### Finding the biaxial strain in the (001) plane that gives BN (zinc blende) a set Young's modulus

At which biaxial strain in the (001) plane does the Young's modulus of BN (zinc blende) come to 842.99 GPa, within 2.00 GPa? We find out with PBEsol in Quantum ESPRESSO 7.5. We restrict the search to the settings we can compute, which are -0.5, 0, +0.5 and +1 %.

The first run, at +0.5 %, gives 857.01 GPa. This is above the target. We do not yet know the direction, so a second run at -0.5 % follows. It yields 887.30 GPa.

The last two runs give a linear estimate of about +0.96 %. We choose +1 %, the closest setting, and find 841.70 GPa. This lies within the tolerance of the target, so the search ends.